This section describes a search among 13 crystals of three elements for a mean nearest-neighbour distance of 2.541 Å (tolerance 0.040 Å). Candidates were calculated sequentially with r2SCAN+D3(BJ) in the unnamed plane-wave code. The candidates and their known mean atomic mass are as follows.

\begin{tabular}{lr}
\hline
candidate & mean atomic mass (u) \\
\hline
Bi2Sb4Te9 (Cm) & 136.9 \\
Si4SnC5 (R3m) & 29.1 \\
WTeS (R3m) & 114.5 \\
Sn2Te3S (Fmm2) & 108.7 \\
SiGeS4 (Pccm) & 38.2 \\
Mo2SeS3 (Pm) & 61.2 \\
SbBr3O (C2/m) & 75.5 \\
MoSeS (P3m1) & 69.0 \\
GaInTe2 (P6\_3mc) & 109.9 \\
WSiO5 (I4mm) & 41.7 \\
In2AsP (P-4m2) & 83.9 \\
Al3Ga5Se8 (P3m1) & 66.3 \\
Si3CN4 (Pm) & 19.0 \\
\hline
\end{tabular}

Among crystals of three elements, a higher mean atomic mass has in earlier results mostly gone with a larger mean nearest-neighbour distance. The selection of candidates was guided accordingly. The first candidate is WSiO5, for which the mean nearest-neighbour distance comes out at 1.709 Å. As the result falls short of the target, we turned to WTeS, whose mean atomic mass is higher (114.5 u). The calculated value is 2.521 Å. Its value matches the target of 2.541 Å within the tolerance, so this is the crystal being looked for.